Which of the crystals that contain niobium has the wanted formation energy?

The aim is to find, among 12 crystals that contain niobium, a crystal whose formation energy is -1.17 eV/atom within 0.10 eV/atom. We calculate one candidate after another, using r2SCAN in GPAW.

The mean atomic mass of each candidate is already known and is listed below.

```
candidate,structure,mean atomic mass (u)
HfNb7N8,Cmmm,59
TaNbVN3,P3m1,61
HfNb2,cubic Laves,121
ZrTiNb4Si12,P2,47
LuNbO4,I4_1/amd,55
Nb3Co3Si2Ge,P-6,65
Zr3Nb5Si8,Pm,60
TaNb2Al7Cu2,Cm,57
Nb4AlRuC2,P-3m1,65
Nb2Mo2Si5Ge3,Amm2,61
Ba2TiNbO6,P4/mmm,51
TiTaNbVO8,Pm,42
```

For crystals that contain niobium, earlier results suggest that the formation energy is mostly higher where the mean atomic mass is higher. We let this guide the search.

For the first candidate, Ba2TiNbO6, the calculation gives -3.26 eV/atom.

That is too low, so next comes a crystal with a higher mean atomic mass: Nb4AlRuC2, whose mean atomic mass is 65 u. It gives -0.54 eV/atom.

The result is above the target, so we pick a crystal with a lower mean atomic mass. LuNbO4, at 55 u, gives -3.33 eV/atom.

The result is below the target, so we pick a crystal with a higher mean atomic mass. Nb2Mo2Si5Ge3, at 61 u, gives -0.32 eV/atom.

A linear estimate from the last two results places the target near a mean atomic mass of 59 u. The closest remaining candidate is HfNb7N8, at 59 u, which gives -1.22 eV/atom.

With this result inside the tolerance, the search has found its crystal after five runs.